# Matching a target minimum direct gap among crystals that contain silicon

The search looked for a minimum direct gap of 4.1 eV, within 0.2 eV, among 15 crystals that contain silicon. Each candidate was calculated in turn in GPAW at the LDA level. Structural relaxation had been done beforehand with PBEsol.

The following table gives the known mean atomic mass of each candidate.

| candidate | structure | mean atomic mass (u) |
|---|---|---|
| TiSi2O6 | C222 | 22 |
| Si3Sn | R3 | 51 |
| HfSiSnO6 | P2 | 47 |
| Si2Ge | Imma | 43 |
| Si5Ge | P3m1 | 36 |
| SiGeO4 | Pc | 27 |
| SiGe3O8 | P2/m | 31 |
| LiSiBO4 | I-4 | 16 |
| BaSi2 | Pnma | 64 |
| MgAg2SiTe4 | I-4 | 97 |
| Si2Sn | Pm | 58 |
| TiSi3O8 | Cmmm | 22 |
| Si3N4 | P31c | 20 |
| Os4Si3Ge | R3 | 115 |
| Si3Ge | P-4m2 | 39 |

The choice of candidates followed earlier results for crystals that contain silicon, in which a higher mean atomic mass mostly came with a smaller minimum direct gap.

The calculation for Os4Si3Ge, the starting candidate, gave 0.5 eV. A candidate with a lower mean atomic mass was needed because the result was too low. Si2Sn, with 58 u, gave 0.2 eV. The result for Si2Sn moved away from the target, against the rule of thumb, so the mean atomic mass was not all that counted. Since the value fell short of the target, the next candidate was LiSiBO4, with a lower mean atomic mass of 16 u. Its result was 7.0 eV. Drawing a straight line through the previous two results pointed to a mean atomic mass of about 34 u. Among those left, Si5Ge (36 u) was closest. Its result was 1.3 eV. A straight line through the last two results put the target at a mean atomic mass of about 26 u. Of the remaining candidates, SiGeO4 came nearest, at 27 u, and it gave 4.2 eV. This was the crystal sought, and the search ended after five runs.